Target: formation energy equal to -2.10 eV/atom within 0.04 eV/atom, among 10 crystals that contain tungsten. Method rev-vdW-DF2, code VASP 6.6.1, one candidate per run.

Each candidate already has a calculated mean nearest-neighbour distance from earlier work. These are the values:

```
candidate   structure  mean nearest-neighbour distance (Å)
Ti2WMoSe8       P-6m2                                 2.55
W3MoTe3Se5       P3m1                                 2.61
FeWSeS3          P3m1                                 2.37
TiWTe2Se2        P3m1                                 2.62
HgWSeO6       P-42_1m                                 1.84
W4TeSe4S3          Cm                                 2.49
WSnSe4          P-6m2                                 2.66
WMo3O8           Pmm2                                 2.04
W2Mo2Te7S          Pm                                 2.65
WMoSe6           Amm2                                 2.40
```

Earlier results for crystals that contain tungsten show that those with a larger mean nearest-neighbour distance mostly have a higher formation energy. That guides the choice here.

Ti2WMoSe8 first: -0.81 eV/atom. The result is too high. WMo3O8, whose mean nearest-neighbour distance is 2.04 Å and so smaller, gives -2.08 eV/atom. That is close enough to -2.10 eV/atom to be within the tolerance, so this crystal is the one sought.